We searched 9 crystals that contain lithium for a density of 2.6 g/cm³ (within 0.2 g/cm³). The density of each candidate was computed in turn with PET-OMat-S in UPET 0.3.1. We start from the mean atomic mass, known in advance for all candidates:

| candidate | mean atomic mass (u) |
|---|---|
| LiFeAs (P4/nmm) | 45.90 |
| Li3ZnAg4 (Im-3m) | 64.71 |
| Li2InPt (F-43m) | 80.95 |
| LiZnSb (P6_3mc) | 64.69 |
| LiAgOs2O6 (R32) | 59.13 |
| Na7LiSe4 (P-43m) | 40.31 |
| Li2AlGaSe4 (Pc) | 53.31 |
| Li4SeS (R-3m) | 23.13 |
| Li2Pd2PtSN8 (C2/m) | 40.42 |

In earlier results for crystals that contain lithium, candidates with a higher mean atomic mass mostly also had a higher density, so we let the mean atomic mass steer the search.

Calculating Li2InPt first, we find a density of 8.3 g/cm³.

The value lies above the target, so we move to Na7LiSe4, whose lower mean atomic mass of 40.31 u should help. It gives 2.6 g/cm³.

The result falls within the tolerance, so this is the crystal the search was after.